The aim is to find, among 8 crystals that contain oxygen, a crystal with a static permittivity of 13.11 within 0.20. Candidates are calculated one after another with PBEsol+D3(BJ) in the unnamed plane-wave code.

Earlier calculations give the minimum direct gap for every candidate, as shown in the table.

```
candidate  structure  minimum direct gap (eV)
MgO2            Pa-3                     4.16
Mg2SiO4       spinel                     5.13
Mg2SnO4       spinel                     2.10
Mg2TiO4       spinel                     4.61
TiO2        I4_1/amd                     2.45
AlCuO2      P6_3/mmc                     2.46
AlAgO2      P6_3/mmc                     2.71
Mg2ZnO3        P-3m1                     3.32
```

Within crystals that contain oxygen, those with a larger minimum direct gap have mostly shown a lower static permittivity in earlier results, and this guides the search.

1. Calculating MgO2 first gives a static permittivity of 6.42.
2. To bring the value up, the search moves to a smaller minimum direct gap. With 3.32 eV, Mg2ZnO3 is chosen, and it gives 13.18.

This is the crystal that was sought, and no further candidates need to be checked.